The aim is to identify, among 11 point defects in crystals that contain phosphorus, a crystal with a defect formation energy of 3.84 eV within 0.20 eV, calculating the defect formation energy of one candidate after another with LDA in GPAW.

Earlier calculations have already provided the maximum shift of a host atom of every candidate, summarised in the table that follows.

| candidate | crystal structure | defect | max. shift of a host atom (Å) |
|---|---|---|---|
| Al3As2P | I-4m2 | P vacancy, cell of 29 atoms | 0.221 |
| ZnSiAsP | R3m | Zn vacancy, cell of 27 atoms | 0.288 |
| CdSiP2 | P3m1 | Cd-on-P antisite (next to 1 Cd and 3 Si), cell of 36 atoms | 0.363 |
| K3P | P6_3/mmc | K vacancy (9-fold site), cell of 23 atoms | 0.479 |
| GaAlP2 | Cm | Al-on-Ga antisite (site 2 of 2), cell of 32 atoms | 0.010 |
| Al2AsP | P-4m2 | Li interstitial, cell of 65 atoms | 0.077 |
| InP | zinc blende | P-on-In antisite, cell of 32 atoms | 0.109 |
| Ga2AsP | Cmm2 | As-on-P antisite (site 2 of 2), cell of 32 atoms | 0.060 |
| Al6As5P | Cm | As vacancy (site 1 of 5), cell of 23 atoms | 0.449 |
| Al4GaAsP4 | Cm | Ga interstitial, cell of 31 atoms | 0.243 |
| NiSi3P4 | I-42m | Li interstitial, cell of 33 atoms | 0.108 |

The choice is guided by earlier results for point defects in crystals that contain phosphorus, in which the maximum shift of a host atom and the defect formation energy mostly rise together.

The crystal the Li interstitial in NiSi3P4 comes first, and its defect formation energy turns out to be 0.29 eV.

As the result is too low, the search moves to a larger maximum shift of a host atom and takes the As vacancy in Al6As5P (0.449 Å), which comes out at 3.82 eV.

With this the result falls inside the tolerance, which identifies the crystal that was looked for.